Crystals that contain boron: search for a crystal with the required minimum direct gap

The objective was a minimum direct gap of 1.74 eV, within 0.10 eV, from one of 11 crystals that contain boron. Candidates were calculated one after another in SIESTA with LDA. Known values of the mean atomic mass for the candidates are tabulated below.

| candidate | structure | mean atomic mass (u) |
|---|---|---|
| LiMgBO3 | C2/c | 15.0 |
| Sc2B3N5 | C2 | 19.2 |
| Al4B3P7 | Cm | 25.5 |
| AlBP2 | P-4m2 | 24.9 |
| Al5BN6 | R32 | 19.1 |
| AlB2SbP2 | P3m1 | 38.7 |
| Al2BP3 | Imm2 | 26.3 |
| BC2N | Pmm2 | 12.2 |
| BS | R-3m | 21.4 |
| Al5B2Sb2As5 | R3m | 55.3 |
| AlBPN | P-6m2 | 20.7 |

The choice was guided by earlier results for crystals that contain boron, among which a higher mean atomic mass mostly went with a smaller minimum direct gap.

The first candidate was Al5B2Sb2As5, with a minimum direct gap of 1.06 eV. With the result too low, the search moved to a lower mean atomic mass: Al2BP3 (26.3 u), which gave 0.98 eV. With Al2BP3, the value moved away from the target even though the mean atomic mass suggested otherwise. The search continued with this in mind. Since the value fell short of the target, AlBPN was chosen for its lower mean atomic mass of 20.7 u. The result was 0.93 eV. The result for AlBPN moved away from the target, contrary to the rule of thumb, so the mean atomic mass was not all that counted. The search continued. To bring the value up, a lower mean atomic mass was needed. LiMgBO3, at 15.0 u, was calculated and returned 4.90 eV. By linear estimate, the target corresponded to a mean atomic mass of about 19.5 u. Sc2B3N5 was the closest remaining match at 19.2 u and gave 1.70 eV. This crystal satisfied the criterion, and the search was closed.